Selection of crystals that contain strontium by maximum zone-centre phonon frequency without LO shift

The question was which of 12 crystals that contain strontium had a maximum zone-centre phonon frequency without LO shift of 777.57 cm⁻¹, within 20.00 cm⁻¹. It was answered by PBEsol calculations in VASP 6.6.1, one candidate after another. The bulk modulus of each candidate was known from earlier calculations and is listed below.

```json
[
  {"candidate": "SrCd4", "structure": "I4/mmm", "bulk modulus (GPa)": 45},
  {"candidate": "SrAl2", "structure": "cubic Laves", "bulk modulus (GPa)": 52},
  {"candidate": "SrTi2SnO6", "structure": "Fm-3m", "bulk modulus (GPa)": 188},
  {"candidate": "SrZnO2", "structure": "R-3m", "bulk modulus (GPa)": 65},
  {"candidate": "SrAgO2", "structure": "P4/mmm", "bulk modulus (GPa)": 106},
  {"candidate": "BaSr2Ti3O9", "structure": "P-3m1", "bulk modulus (GPa)": 183},
  {"candidate": "BaSrCl4", "structure": "P4/mmm", "bulk modulus (GPa)": 36},
  {"candidate": "SrMg2InGe", "structure": "I4mm", "bulk modulus (GPa)": 44},
  {"candidate": "SrSi2", "structure": "R-3m", "bulk modulus (GPa)": 60},
  {"candidate": "BaSrTiSnO6", "structure": "F-43m", "bulk modulus (GPa)": 167},
  {"candidate": "BaSrO2", "structure": "P4/mmm", "bulk modulus (GPa)": 84},
  {"candidate": "SrAgTeF", "structure": "P4/nmm", "bulk modulus (GPa)": 54}
]
```

Among crystals that contain strontium, a higher bulk modulus mostly went with a higher maximum zone-centre phonon frequency without LO shift in earlier results, and the search made use of this. The search started from SrAgTeF, which gave 253.32 cm⁻¹. Being too low, this pointed to a crystal with a higher bulk modulus. The choice was BaSrTiSnO6, with 167 GPa, and it gave 779.00 cm⁻¹. The value was within the tolerance, so this crystal was taken as the result of the search.